One candidate at a time, r2SCAN calculations in GPAW are used to find which of 11 films with (001) faces reaches an ionisation energy of 8.60 eV, to within 0.10 eV. For reference, the mean nearest-neighbour distance of each candidate, known from previous calculations, is tabulated here.

| candidate | crystal structure | film | mean nearest-neighbour distance (Å) |
|---|---|---|---|
| MgS(001) | rock salt | 10.4 Å | 2.56 |
| NaBF4(001) | Cmcm | 10.3 Å | 1.55 |
| NaCl(001) | rock salt | 8.4 Å | 2.78 |
| LiBr(001) | rock salt | 16.5 Å | 2.69 |
| CsI(001) | rock salt | 7.8 Å | 3.83 |
| NaI(001) | rock salt | 12.8 Å | 3.19 |
| AlN(001) | rock salt | 10.1 Å | 2.01 |
| BaS(001) | rock salt | 16.1 Å | 3.17 |
| AlGaS3(001) | C2/m | 13.5 Å | 2.27 |
| CaZnF4(001) | I4_1/a | 8.2 Å | 1.97 |
| MgC2(001) | I4/mmm | 16.9 Å | 1.57 |

Among films with (001) faces, earlier results indicate that a larger mean nearest-neighbour distance mostly goes with a lower ionisation energy. The choice of candidates was guided by this.

1. The first candidate is MgS(001). Its ionisation energy comes out as 5.81 eV.
2. To raise the value, NaBF4(001) is calculated (mean nearest-neighbour distance 1.55 Å, smaller): 9.72 eV.
3. Linear estimate: mean nearest-neighbour distance about 1.84 Å. The closest remaining candidate is CaZnF4(001), at 1.97 Å. Result: 8.55 eV.

This result meets the target of 8.60 eV, so the crystal sought has been found, after three runs.